We search 9 crystals with the Heusler structure for a maximum zone-centre phonon frequency without LO shift of 179.9 cm⁻¹, within 7.0 cm⁻¹. Each candidate needs its own calculation. These use PBEsol in the unnamed code. The mean atomic mass is already known for each candidate. The table lists it.

```
candidate  mean atomic mass (u)
AlRu2Mo                   81.27
V2FeW                     85.39
AlCu2Ru                   63.79
NiCu2Pb                   98.25
LiSc2Ru                   49.48
PtRu2W                   145.26
Al2PtIr                  110.32
VAlCo2                    48.95
TmInFe2                   98.86
```

Earlier results for crystals with the Heusler structure show a trend. Those with a higher mean atomic mass mostly have a lower maximum zone-centre phonon frequency without LO shift. We use this to choose the next candidate.

The first calculation is for LiSc2Ru. It gives 394.1 cm⁻¹. This is too high. So we pick a crystal with a higher mean atomic mass: PtRu2W, with 145.26 u. It gives 183.5 cm⁻¹. This is the crystal we were looking for. The search stops here.